For Fe4Ni3Pt (C2/m), the question is what biaxial strain in the (001) plane gives a mean nearest-neighbour distance of 2.499 Å, within 0.001 Å. Runs at different settings were calculated in VASP with PBE. Calculations can only be carried out at the following settings: 0, +0.5, +1 and +1.5 %.

The first run, at 0 %, gives 2.508 Å. Since the first result was too high and it came from the setting at the very end of the range, the search had to move in the only direction left. This led to +0.5 %, which gave 2.505 Å.

A linear estimate from the last two runs gives about +1.50 %. The next run is therefore made at +1.5 %, the nearest available setting, and gives 2.498 Å. This meets the target of 2.499 Å within the tolerance, and the search ends.